Task: find, among 9 crystals that contain sulfur, a crystal whose band gap is 1.29 eV (tolerance 0.03 eV). Method: r2SCAN+rVV10, program: unnamed code, one candidate per run. The geometries come from an earlier relaxation with HSE06.

The mean atomic mass is already known for each candidate and is listed below.

| candidate | mean atomic mass (u) |
|---|---|
| AlCdAsS (R3m) | 61.59 |
| YCuSO (P4/nmm) | 50.13 |
| Y4Cu4SeS3O4 (I4mm) | 53.06 |
| Y2Cu2SeSO2 (Imma) | 55.99 |
| AlGa3Cd4As4S4 (R3m) | 69.61 |
| Al3GaCd4As4S4 (R3m) | 64.26 |
| Y4Cu4Se3SO4 (I4mm) | 58.92 |
| AlGaCd2As2S2 (Pm) | 66.94 |
| GaCdAsS (R3m) | 72.28 |

Among crystals that contain sulfur, a higher mean atomic mass has mostly gone with a smaller band gap in earlier results. The search uses this as a guide. First candidate: GaCdAsS, with 0.93 eV. Too low. Next is a crystal with a lower mean atomic mass, namely Al3GaCd4As4S4 (64.26 u), which gives 1.49 eV. A straight line through the last two results puts the target at a mean atomic mass of about 67.12 u. Of the remaining candidates, AlGaCd2As2S2 comes nearest (66.94 u). It gives 1.31 eV. The tolerance is met, and the search ends with this crystal.